This search aimed to find the share of Pt replaced by Pd that brings the volume per atom of PtSi2 (Pnnm) to 15.524 Å³, within 0.005 Å³. All runs used HISS in the unnamed plane-wave code. The possible settings were 0, 25, 50, 75 and 100 %, and runs were restricted to these.

At 25 %, the first calculation gave 15.563 Å³. Because the value was too high and one run gave no direction, we made a second run at 0 %. It came out at 15.582 Å³. From a linear estimate through the last two runs, the target lay at about 76 %. We ran the nearest available setting, 75 %, and got 15.523 Å³. That result met the target of 15.524 Å³, and no further runs were made.